The aim is to find the biaxial strain in the (111) plane at which SrH2 (fluorite) has an in-plane stress of -1.052 GPa to within 0.200 GPa, using rSCAN in GPAW. The settings open to us are limited to -2.4, -1.2, +1.2 and +2.4 %.

The first run, at +1.2 %, gives 0.944 GPa.

The value so far is too high. Since more stretching needs more tensile stress, the next run uses -1.2 %, which gives -1.035 GPa. That meets the tolerance, and the search finishes after two runs.